The search seeks, among 10 crystals that contain rubidium, one with an effective hole mass of 2.1 mₑ to within 0.1 mₑ, calculating each candidate in turn with r2SCAN in GPAW. The band gap of each candidate, known from earlier calculations, is listed below.

| candidate | structure | band gap (eV) |
|---|---|---|
| RbH | rock salt | 3.32 |
| Rb2Li2SeS | P4mm | 3.16 |
| CsRb3Au4 | Im-3m | 0.55 |
| Rb2AgSbBr6 | Fm-3m | 1.06 |
| Cs3RbH4 | Pm-3m | 2.19 |
| CsRbBr2O6 | R3m | 4.27 |
| RbScCdN2 | P-4m2 | 0.64 |
| Rb2Pt3Se4 | Fmmm | 1.27 |
| RbPbI2Br | Pmmm | 2.56 |
| Cs3RbGa4S8 | C2 | 3.70 |

Earlier results for crystals that contain rubidium show that those with a larger band gap mostly have a larger effective hole mass, which guides the choice of candidates.

1. The first candidate, CsRb3Au4, gives an effective hole mass of 0.2 mₑ.
2. Too low, so the search turns to a larger band gap, choosing CsRbBr2O6 (4.27 eV), which gives 2.1 mₑ.

It is thus the crystal sought, found after two runs.